Using SevenNet-l3i5 in SevenNet, I calculate the formation energy of one candidate at a time, looking among 10 crystals that contain cadmium for a value of -2.325 eV/atom within 0.090 eV/atom. For each candidate, the volume per atom is already known from earlier calculations:

| candidate | volume per atom (Å³) |
|---|---|
| MgCd2S3 (P3m1) | 25.138 |
| CdSnTeSe (R3m) | 28.104 |
| MgZnCdO3 (Cm) | 13.726 |
| CdCS3 (R-3c) | 21.068 |
| Cd2Os2O7 (Fd-3m) | 12.455 |
| Cd3HgTeS3 (Cm) | 28.732 |
| ZnCd3F8 (Cmmm) | 15.025 |
| Mg8ZnCdO10 (R-3m) | 10.074 |
| CdAg2Ge (Heusler) | 19.491 |
| BaCd2BiSb (P3m1) | 34.852 |

Among crystals that contain cadmium, a larger volume per atom has mostly gone with a higher formation energy in earlier results. This guides which candidate I try next.

1. Starting with Cd3HgTeS3, I obtain -0.454 eV/atom.
2. Too high. I pick Cd2Os2O7, with a smaller volume per atom of 12.455 Å³, and get -1.034 eV/atom.
3. That is too high, so I turn to a crystal with a smaller volume per atom: Mg8ZnCdO10, at 10.074 Å³. It gives -2.376 eV/atom.

This crystal meets the target, which ends the search after three runs.